### Screening of aluminium-doped crystals that contain germanium by substitution energy

The task is to find a crystal with a substitution energy of 1.339 eV, within 0.080 eV, among 10 aluminium-doped crystals that contain germanium. Calculations run one by one with HSE06 in the unnamed code.

The change in volume per atom of each candidate is known from earlier calculations. The table below lists them.

```
candidate,crystal structure,defect,change in volume (%)
VMo4Si2Ge,I4/mcm,"Al-doped, cell of 32 atoms",0.1
Si4GeC2,R3m,"Al-doped, cell of 42 atoms",-0.1
Hf2Ge,I4/mcm,"Al-doped, cell of 24 atoms",0.6
Hf5Ge3,P6_3/mcm,"Al-doped, cell of 32 atoms",0.4
Ti4Co7Ge6,Im-3m,"Al-doped, cell of 34 atoms",0.0
CuIrGeS4,Imma,"Al-doped, cell of 28 atoms",-0.1
CuGe2As3,Cc,"Al-doped, cell of 36 atoms",0.2
CaAu2Ge2,I4/mmm,"Al-doped, cell of 25 atoms",-0.1
GeSn2Te4,P-1,"Al-doped, cell of 35 atoms",-0.5
Ti10Si3Ge3,P-62m,"Al-doped, cell of 32 atoms",0.8
```

The search relies on earlier results for aluminium-doped crystals that contain germanium. In these, the substitution energy is mostly higher where the change in volume per atom is larger. First: Al-doped Ti4Co7Ge6. Result: −0.233 eV. Too low. So the next pick has a larger change in volume per atom. Al-doped Hf2Ge, with 0.6 %, gives 1.067 eV. By a straight line through the last two points, the target lies at a change in volume per atom of about 0.7 %. The next pick is Al-doped Ti10Si3Ge3 (0.8 %), which gives 1.390 eV. This is the crystal that was looked for. The search ends here.